We search 16 crystals that contain molybdenum for a Debye temperature of 555.22 K, within 20.00 K, with one PBE calculation in VASP per candidate.

The table lists the volume per atom of each candidate from previous calculations.

```
candidate           volume per atom (Å³)
MoSi2 (P6_222)                    13.545
FeNiPtMo (P4mm)                   13.556
WMo (Cmmm)                        15.994
MoSiAs (P4/nmm)                   15.577
MoSiC2 (P-4m2)                    11.868
PtIrWMo (Pmm2)                    15.237
TiMo2 (I4/mmm)                    15.850
NiMo (P4/mmm)                     13.211
Zr3MoN4 (P-6m2)                   11.568
AlNiWMo (F-43m)                   14.438
NbMo3 (Fm-3m)                     16.281
MoSi3C4 (P3m1)                    11.111
TiTaMo2 (Heusler)                 16.395
Co3Mo (Cu3Au type)                11.536
Ta3Mo (Fm-3m)                     17.544
TlMo3N (Pm-3m)                    14.807
```

Since earlier results for crystals that contain molybdenum show that a larger volume per atom mostly goes with a lower Debye temperature, the choice follows this trend.

1. TiMo2 comes first and gives 426.82 K.
2. The value falls short of the target, so AlNiWMo, with a smaller volume per atom of 14.438 Å³, comes next and gives 291.73 K.
3. Contrary to the rule of thumb, the result moved away from the target with AlNiWMo. Factors other than the volume per atom play a role, and we go on. Since the result is too low, we turn to a smaller volume per atom and take MoSi3C4 (11.111 Å³). It gives 851.21 K.
4. A straight line through the last two points gives a volume per atom of about 12.871 Å³. We take NiMo, whose volume per atom of 13.211 Å³ is nearest among those left, and obtain 430.54 K.
5. Linearly, the last two results point to a volume per atom of about 12.589 Å³. Among the remaining candidates, MoSiC2 (11.868 Å³) is closest. It gives 528.27 K.
6. The straight line through the last two results reaches the target near a volume per atom of 11.498 Å³. The nearest candidate left is Co3Mo (11.536 Å³), with 557.46 K.

The search therefore ends here, with this crystal as the one sought.